### Finding a suitable effective hole mass among crystals that contain boron

Among 12 crystals that contain boron, we search for one whose effective hole mass equals 0.8 mₑ to within 0.1 mₑ. Each candidate is calculated in turn with PBEsol in Quantum ESPRESSO. Earlier calculations provide the band gap for all of the candidates, summarised in the table that follows.

| candidate | structure | band gap (eV) |
|---|---|---|
| Ba2CaB2O6 | R-3m | 4.31 |
| BN | zinc blende | 4.35 |
| AlGaB2N4 | R3m | 2.60 |
| Ca2LiMg2B3N6 | Fmmm | 1.96 |
| AlB2As2P | P3m1 | 0.51 |
| B6PN5 | R3 | 3.49 |
| InTlB2O6 | R-3 | 1.62 |
| AlB3P2N2 | P3m1 | 0.80 |
| GaInBN3 | P3m1 | 0.83 |
| In2BN3 | P6_3mc | 0.39 |
| CsKB6H6 | F-43m | 4.52 |
| Al3BN4 | Cm | 3.83 |

Earlier results give a useful pointer here: among crystals that contain boron, those with a larger band gap tend, in most cases, to have a larger effective hole mass as well.

The search starts with B6PN5, whose effective hole mass is found to be 1.2 mₑ. Since the value is too high, we move to a crystal with a smaller band gap, namely Ca2LiMg2B3N6 at 1.96 eV. Its result is 0.8 mₑ. Since this result falls within the tolerance, this is the crystal that was sought, found after two runs.